The search is for a crystal among 9 crystals that contain boron whose mean nearest-neighbour distance is 1.99 Å, within 0.01 Å. Candidates are calculated one at a time with r2SCAN+D3(BJ) in VASP 6.6.1.

The following table gives the known mean atomic mass of every candidate.

| candidate | structure | mean atomic mass (u) |
|---|---|---|
| BS | R-3m | 21.4 |
| BSe | R-3m | 44.9 |
| BTe | R-3m | 69.2 |
| ScB7P8 | Pmm2 | 23.0 |
| AlB5N6 | P-6m2 | 13.8 |
| AlB2N3 | R32 | 15.1 |
| AlB7P8 | Pmm2 | 21.9 |
| AlGaBN3 | Cm | 24.9 |
| GaB7P8 | Pmm2 | 24.6 |

Earlier results for crystals that contain boron show that those with a higher mean atomic mass mostly have a larger mean nearest-neighbour distance. This relation guides the choice among the candidates. For AlB5N6, the first candidate, the calculated mean nearest-neighbour distance is 1.52 Å. The result is too low. The next candidate therefore has a higher mean atomic mass: BTe, at 69.2 u, which gives 1.99 Å. It is thus the crystal that was looked for.